The question is which pressure brings the mean nearest-neighbour distance of Mg3ZnO4 (P4/mmm) to 2.0642 Å, with a tolerance of 0.0020 Å. It is answered with PBEsol calculations in VASP. Results can be obtained for 0, 2.5, 5 and 10 GPa, and for no setting in between or beyond.

The initial run is at 0 GPa. It gives 2.1022 Å.

The last result is too high. Given that pressure usually brings the atoms closer together, the search moves to 5 GPa. This setting yields 2.0825 Å.

The linear estimate from the last two runs is about 9.6 GPa. The closest setting that can be run is 10 GPa, and it gives 2.0650 Å.

This meets the target within the tolerance. The search ends after three runs.

Runs described in this section are collected below in the order they were carried out.

```
pressure (GPa),mean nearest-neighbour distance (Å)
0,2.1022
5,2.0825
10,2.0650
```